## Locating the pressure at which Ti2GeC (P6_3/mmc) reaches a target volume per atom

Calculations with PBEsol in Quantum ESPRESSO determine at which pressure the volume per atom of Ti2GeC (P6_3/mmc) comes to 12.22 Å³ within 0.04 Å³. The available settings are limited to 0, 3, 6, 9 and 12 GPa.

We start at 0 GPa and obtain 13.01 Å³. So far the result is too high. From physics, pressure lowers the volume per atom. This points to 6 GPa, and the run gives 12.58 Å³. A linear estimate from the last two runs places the target near 11.0 GPa. We run the closest available setting, 12 GPa, and obtain 12.22 Å³. This lies within the tolerance of the target, and the search ends here.